Selecting from films that contain sulfur by ionisation energy

Among 10 films that contain sulfur, one with an ionisation energy within 0.1 eV of 5.8 eV is sought. Calculations with PBE in GPAW are run for one candidate at a time.

Listed below is the band gap of the candidates, as found in earlier calculations.

| candidate | crystal structure | film | band gap (eV) |
|---|---|---|---|
| In2CS(11-20) | R3m | 11.5 Å | 0.312 |
| PtS(101) | P4_2/mmc | 18.3 Å | 0.352 |
| PdPtS2(100) | P2/m | 9.2 Å | 0.160 |
| CdHgS2(11-20) | – | 8 Å, S at the surface | 1.162 |
| ScInS3(010) | Cm | 5.7 Å | 1.261 |
| BeS(110) | zinc blende | 15.5 Å | 2.794 |
| CdS(10-10) | wurtzite | 14.5 Å | 1.335 |
| WSBr(001) | F-43m | 5.0 Å | 0.253 |
| TlBiSeS(100) | C2/m | 15.1 Å | 0.795 |
| PbSnS2(10-10) | R-3m | 4.8 Å | 0.859 |

For films that contain sulfur, earlier results suggest that the ionisation energy is mostly higher where the band gap is larger. Candidates are chosen with this in mind.

Starting with TlBiSeS(100), the calculation gives 4.3 eV. Too low. The search turns to BeS(110), whose band gap of 2.794 eV is larger, and finds 6.5 eV. The result exceeds the target. Moving to a smaller band gap, the next candidate is ScInS3(010) (1.261 eV), which gives 5.8 eV. With this result, the search has found its crystal.